The task is to pick, from 11 sodium-doped crystals, one with a substitution energy of 3.7 eV, allowing 0.2 eV either way. The substitution energy of each candidate is calculated with PBEsol in Quantum ESPRESSO, one at a time. Before starting, it helps to look at the change in volume per atom of the candidates, which earlier calculations have already provided.

```
candidate	crystal structure	defect	change in volume (%)
CaLa2S4	I-42d	Na-doped, cell of 28 atoms	-0.028
Rb2MgF4	I4/mmm	Na-doped, cell of 35 atoms	3.488
CsRb3H4	Pm-3m	Na-doped, cell of 32 atoms	-4.693
MgO	rock salt	Na-doped, cell of 32 atoms	1.609
ZrHfN2	P-6m2	Na-doped, cell of 36 atoms	0.304
TiN	rock salt	Na-doped, cell of 54 atoms	0.468
K3TaO8	I-42m	Na-doped, cell of 24 atoms	-3.146
LiIn2AgTe4	I-4	Na-doped, cell of 32 atoms	2.013
Li2O	antifluorite	Na-doped, cell of 24 atoms	5.810
KH	rock salt	Na-doped, cell of 32 atoms	-2.100
LaCu2	P6/mmm	Na-doped, cell of 36 atoms	-0.462
```

A useful guide here comes from earlier results for sodium-doped crystals. In these, a larger change in volume per atom is mostly found together with a higher substitution energy, and we chose candidates accordingly.

The first candidate is Na-doped CaLa2S4, and its substitution energy comes out as 3.2 eV.

This is too low, so we next take a crystal with a larger change in volume per atom: Na-doped TiN, whose change in volume per atom is 0.468 %. It gives 3.6 eV.

With this result the crystal meets the requirement, and the search stops.